For GaP (zinc blende), at which biaxial strain in the (001) plane does the mean nearest-neighbour distance come to 2.340 Å within 0.001 Å? This is settled by PBEsol calculations in VASP. Runs can only be done at -1.6, -0.8, 0, +0.8 and +1.6 %. Nothing in between is available.

The first run, at 0 %, gives 2.354 Å. Current result too high. Physically, stretching a crystal usually moves its atoms apart. That points towards -0.8 %, which returns 2.347 Å. The last two runs, joined by a straight line, point to roughly -1.60 %. Running at -1.6 %, the nearest available, gives 2.340 Å. That is near enough to 2.340 Å. Search finished after three runs.